### Finding the pressure that gives H4CSN2 (Pmc2_1) the lattice parameter a we want

For H4CSN2 (Pmc2_1), we look for the pressure that brings the lattice parameter a to 8.0011 Å, within 0.0200 Å. Each run uses r2SCAN+D3(BJ)-ATM in the unnamed code. The runs are limited to 0, 1, 2 and 4 GPa, and nothing in between.

At 0 GPa, our first calculation gives 8.4732 Å. Right now we are too high. Here the physics helps: pressure usually shortens the lattice parameters. That points us to 2 GPa, which gives 8.1498 Å. Good direction, too short a step. We go further, to 4 GPa, and get 8.0011 Å. That falls inside the tolerance around the target, and we are done after three runs.